### Tuning the density of VCr3B3C (Amm2) by biaxial strain in the (001) plane

We determine the biaxial strain in the (001) plane at which the density of VCr3B3C (Amm2) reaches 6.24 g/cm³, within 0.01 g/cm³, using MACE-MPA-0 calculations in MACE 0.3.16. Calculations are available only at -1.6, -0.8, 0, +0.8 and +1.6 %.

The first run, at 0 %, gives 6.38 g/cm³. The value so far is too high. Since stretching a crystal usually lowers its density, the next run used +0.8 %, which gave 6.31 g/cm³.

A straight line through the two most recent points meets the target near +1.60 %. The run at +1.6 %, the nearest possible setting, yields 6.24 g/cm³. This result lies within the tolerance, which ends the search after three runs.